Calculations with SevenNet-0 in SevenNet determine the thickness of a film with (10-11) faces at which the mean nearest-neighbour distance of CaMg2Sb2 (P-3m1) comes to 2.917 Å, within 0.003 Å. Runs can be performed at 7.1, 10.6, 14.2 and 17.7 Å and at no other setting.

The first run, at 14.2 Å, gives 2.907 Å.

Since the result is too low and the direction is not yet known, a second run at 17.7 Å follows, giving 2.917 Å. The target 2.917 Å is met within the tolerance, which ends the search after two runs.